Here the pressure serves as the setting to be tuned. The goal is a lattice parameter a of 3.5110 Å for ZnBeS2 (P-4m2), within 0.0040 Å, as calculated with PBEsol in Quantum ESPRESSO. Runs could be carried out at 0, 1.5, 3 and 6 GPa and at no other setting.

A first calculation is made at 0 GPa. It yields 3.5843 Å.

The value obtained so far was too high. It is known that pressure usually shortens the lattice parameters. The next run therefore used 1.5 GPa, on the side this points to. It gave 3.5639 Å.

A linear estimate puts the target at roughly 5.4 GPa. The nearest setting, 6 GPa, gives 3.5095 Å.

The target of 3.5110 Å is met at 6 GPa, where the result is 3.5095 Å.